**Screening the Young's modulus of crystals that contain barium**

Among 13 crystals that contain barium, we seek one whose Young's modulus is 195.2 GPa within 6.0 GPa, calculating candidates one by one with MACE-MPA-0+D3(BJ) in MACE.

Earlier calculations give the volume per atom of each candidate, listed in the table below.

```
candidate      structure  volume per atom (Å³)
Ba5CaSb2N2        I4/mmm                30.764
Ba3SrO8             Immm                16.497
Ba2TiPbO6         P4/mmm                14.393
BaZr2PbO6          Fm-3m                14.907
BaSrZrTiO6          Pmm2                13.803
Ba6Na2TaBiO12        R-3                17.141
BaSr4O5             Immm                17.946
Ba4HfSnPb2O12     I4/mmm                15.294
Ba2SrTi3O9         P-3m1                12.588
BaSrZrPdO6         F-43m                13.682
Ba4ZrTiSn2O12     I4/mmm                14.141
Ba3Hf2SnO9        P4/mmm                14.547
BaCaSb4O12         P-31m                14.747
```

The choice is guided by earlier results for crystals that contain barium: in these, a larger volume per atom mostly comes with a lower Young's modulus.

Ba6Na2TaBiO12 comes first and gives 103.9 GPa. The value is too low, which points to a smaller volume per atom. The next candidate, Ba2SrTi3O9 at 12.588 Å³, gives 278.0 GPa. The last two results, taken along a straight line, suggest a volume per atom of roughly 14.753 Å³. Among the candidates left, BaCaSb4O12 with 14.747 Å³ is the closest match and gives 129.8 GPa. Joining the last two points by a straight line gives about 13.794 Å³ as the volume per atom for the target. Among those left, BaSrZrTiO6 at 13.803 Å³ is nearest, with a result of 197.5 GPa. With this result the crystal sought is found, and no further candidates are examined.